An effective hole mass of 0.463 mₑ, within 0.040 mₑ, is to be found among 15 crystals that contain selenium. Calculations with PBE+D3(BJ) in VASP 6.6.1 are carried out for one candidate at a time. For each candidate, the minimum direct gap has already been calculated. The values are given below.

```
candidate	minimum direct gap (eV)
Y2TeSeO (R3m)	1.0
Sb2TeSeS (P2/m)	0.4
InSbSe3 (R3m)	0.5
Zr2SeS3 (P-3m1)	1.0
Mo2TeSe3 (Cm)	1.1
ZrPtSe2S2 (P2/m)	0.6
SiSe2 (Ibam)	1.8
In4Te2SeS (Cm)	0.3
Al6Se5S (Cm)	1.6
In2SeS (P-3m1)	0.6
W4SeS7 (Pm)	1.4
SeO2 (Pmc2_1)	3.7
Hf5Se7S3 (Cm)	0.6
WTeSe (P-6m2)	0.7
Bi2Sb2Te2Se3S (Pm)	0.6
```

The selection makes use of the observation, from earlier results for crystals that contain selenium, that a larger minimum direct gap is mostly accompanied by a larger effective hole mass. The search begins with InSbSe3, and its effective hole mass is found to be 0.377 mₑ. A crystal with a larger minimum direct gap is needed because the last value is too low. The choice falls on ZrPtSe2S2 (minimum direct gap 0.6 eV), which gives 0.481 mₑ. The target of 0.463 mₑ is met within the tolerance, and the search among the crystals ends here.